**Determination of the strain along [0001] under uniaxial stress that yields a prescribed minimum direct gap in TiSi2C3 (P3m1)**

A sequence of runs with TM in VASP is carried out to identify the strain along [0001] under uniaxial stress at which the minimum direct gap of TiSi2C3 (P3m1) equals 1.37 eV within 0.01 eV. The settings considered here are restricted to -3, -2, -1 and 0 %.

The search is begun at 0 %, where 1.24 eV is found.

The first calculation used the setting at one end of the range and gave a value below the target. The search was accordingly restricted to the remaining side, where −2 % yielded 1.33 eV.

A straight line through the last two runs reaches the target at about −2.9 %. The nearest available setting, −3 %, gives 1.37 eV.

The result is therefore sufficiently close to the target of 1.37 eV, and no further runs were needed.